Finding the strain along a shortest lattice vector under uniaxial stress that gives ZrHfTeO3 (single layer) a chosen band gap

Using MS2 in GPAW, we look for the strain along a shortest lattice vector under uniaxial stress that brings the band gap of ZrHfTeO3 (single layer) to 0.994 eV, within 0.010 eV. The crystal structures were relaxed beforehand with PBEsol. Only the settings -1, 0, +1 and +2 % are available for runs.

The search begins with a run at 0 %, giving 1.152 eV. Too high, then, and with one run there is no telling which direction helps. A run at +2 % follows and yields 0.993 eV. That is within the tolerance, and the search is complete.